Searching magnesium vacancies for a wanted defect formation energy

We have 13 magnesium vacancies. We want one with a defect formation energy of 1.66 eV, give or take 0.30 eV. Each candidate is calculated in turn with PBEsol in VASP. The following table lists the outward shift of the neighbours of the candidates. All values come from earlier calculations.

```
candidate	crystal structure	defect	mean outward shift of neighbours (Å)
Mg3Cu5	C222	Mg vacancy (next to 10 Cu and 2 Mg), cell of 31 atoms	-0.102
Mg2GeO4	spinel	Mg vacancy, cell of 27 atoms	0.100
MgZn3O4	Pmm2	Mg vacancy, −1% biaxial strain in the (001) plane, cell of 31 atoms	0.188
MgAl2S4	Pnma	Mg vacancy, cell of 27 atoms	0.043
MgHf	R-3m	Mg vacancy, cell of 31 atoms	-0.035
MgF2	P4_2/mnm	Mg vacancy, −2.4% biaxial strain in the (001) plane, cell of 23 atoms	0.139
Mg2FeH6	Fm-3m	Mg vacancy, cell of 35 atoms	-0.021
MgZn4O5	R-3m	Mg vacancy, cell of 39 atoms	0.145
Y2Mg	R32	Mg vacancy, cell of 23 atoms	0.010
MgCdSn2O6	R3	Mg vacancy, cell of 39 atoms	0.121
Mg6ZnCdO8	P2/m	Mg vacancy (site 4 of 4), cell of 31 atoms	0.112
Mg14AgSb	P-6m2	Mg vacancy (next to 10 Mg and 2 Sb), cell of 31 atoms	-0.047
Mg6ZnO7	C2/m	Mg vacancy (site 2 of 3), cell of 41 atoms	0.132
```

The trend holds within magnesium vacancies. Earlier results link a larger outward shift of the neighbours to a higher defect formation energy in most cases. So the outward shift of the neighbours guides the choice.

First candidate: the Mg vacancy in Mg3Cu5, with a defect formation energy of 1.26 eV. Too low. The next choice is the Mg vacancy in Mg14AgSb, whose outward shift of the neighbours is larger, at -0.047 Å. Its result is 0.65 eV. The Mg vacancy in Mg14AgSb did not behave as the rule of thumb predicts. Its result is further from the target. The outward shift of the neighbours is only part of the picture. We are below the target. We pick a crystal with a larger outward shift of the neighbours. That is the Mg vacancy in MgHf, with -0.035 Å, and it gives 1.94 eV. The target was 1.66 eV. This crystal meets it, so the search stops here.